**Tuning the shortest interatomic distance of InP (zinc blende) by biaxial strain in the plane normal to [111]**

For InP (zinc blende), the biaxial strain in the plane normal to [111] that gives a shortest interatomic distance of 2.52 Å, within 0.01 Å, is sought with r2SCAN calculations in the unnamed code. The search is limited to runs at -2.5, -1.25, -0.42 and 0 %.

The search starts at 0 % and gets 2.56 Å. Because stretching a crystal usually moves its atoms apart, a value that is too high points to -0.42 %. That setting gives 2.55 Å.

On a straight line through the last two points, the target lies at about -1.68 %. A run at the nearest setting, -1.25 %, gives 2.54 Å. The last two runs, joined by a straight line, point to about -2.91 %. -2.5 % is the closest available and gives 2.52 Å. The result lies within tolerance, and the search is complete after four runs.